The biaxial strain in the (010) plane at which WMoTe3S (Imm2) attains a mean nearest-neighbour distance of 2.599 Å, within 0.001 Å, is sought through calculations with LDA in SIESTA. Values exist only at -3, -2, -1 and 0 %, with no intermediate settings.

Run one, at 0 %, gives 2.608 Å. With the current value too high, the search moves to -2 %, because stretching a crystal usually moves its atoms apart. This setting gives 2.599 Å. The target of 2.599 Å is thus met within the tolerance.